Among 14 crystals that contain lithium, one is sought whose longitudinal speed of sound lies within 0.10 km/s of 5.75 km/s. Candidates are calculated one after the other, using MACE-MPA-0 in MACE. The volumes per atom of the candidates come from earlier calculations. They are as follows.

```json
[
  {"candidate": "SrLiIn3P4 (P-43m)", "volume per atom (Å³)": 26.76},
  {"candidate": "Ba2LiBrO6 (Fm-3m)", "volume per atom (Å³)": 13.59},
  {"candidate": "Li2TaAsO6 (R-3)", "volume per atom (Å³)": 10.00},
  {"candidate": "Li4Ge3SnN4O4 (P1)", "volume per atom (Å³)": 11.93},
  {"candidate": "Li2Se (antifluorite)", "volume per atom (Å³)": 18.45},
  {"candidate": "Na2Li4MnCl8 (I4/mmm)", "volume per atom (Å³)": 20.70},
  {"candidate": "Li6BiSb (Pmmn)", "volume per atom (Å³)": 18.29},
  {"candidate": "LiNbO3 (R3c)", "volume per atom (Å³)": 11.18},
  {"candidate": "Li6MnCl8 (Fm-3m)", "volume per atom (Å³)": 18.89},
  {"candidate": "LiMgP (Pnma)", "volume per atom (Å³)": 16.09},
  {"candidate": "Li2HgSiTeSe3 (P1)", "volume per atom (Å³)": 26.73},
  {"candidate": "Li4CS6O (P31m)", "volume per atom (Å³)": 16.75},
  {"candidate": "Li2ZrSiO5 (P4/nmm)", "volume per atom (Å³)": 11.25},
  {"candidate": "Na7LiB4O10 (P1)", "volume per atom (Å³)": 11.68}
]
```

For crystals that contain lithium, the longitudinal speed of sound mostly falls as the volume per atom rises. Earlier results show this. The choice of the next candidate follows it.

The first candidate is Li2Se. Its longitudinal speed of sound comes out at 5.08 km/s.

The result is below the target. The next candidate should have a smaller volume per atom. LiMgP, at 16.09 Å³, gives 6.89 km/s.

By a straight line through the last two results, the target lies at a volume per atom of about 17.58 Å³. Among those not yet calculated, Li6BiSb is closest, with 18.29 Å³. Its result is 3.89 km/s.

A linear estimate from the last two results gives a volume per atom of about 16.93 Å³. The closest remaining candidate is Li4CS6O, at 16.75 Å³. The result is 5.77 km/s.

This crystal is the one sought. The search ends.